### ZrSeS (P3m1): finding the right number of layers for a target minimum direct gap

Take ZrSeS (P3m1). Which number of layers gives it a minimum direct gap of 1.145 eV, to within 0.005 eV? We'll find out by running PBE+D3(BJ) in VASP 6.6.1. We can't pick any setting we like. We can run at 1, 2, 3 and 5 layers, and only there.

Start with 2 layers. It comes out at 1.192 eV.

We're above the target. Which way to move? One run can't say. So we try 1 layer, and get 1.239 eV.

The value went the wrong way. So we switch sides and run 3 layers. That comes out at 1.170 eV.

We're closer, but not there yet. Keep going, to 5 layers. That gives 1.142 eV.

That is close enough to 1.145 eV. The search is done after four runs.